The question is simple: for which biaxial strain in the (001) plane does the band gap of PbClF (P4/nmm) come to 3.490 eV, within a margin of 0.005 eV? Calculations with PBE in Quantum ESPRESSO 7.5 supply the answer. Before any of these values were calculated, the structures were relaxed using PBEsol. Any answer has to come from a short list, since runs are available at -2.25, -1.5, -0.75 and 0 % and nowhere in between.

Starting at -1.5 %, we obtain 3.414 eV.

Too low, then. Since one result says nothing about the direction of change, a further run follows at 0 %, producing 3.487 eV.

That is within the tolerance, so the search stops here.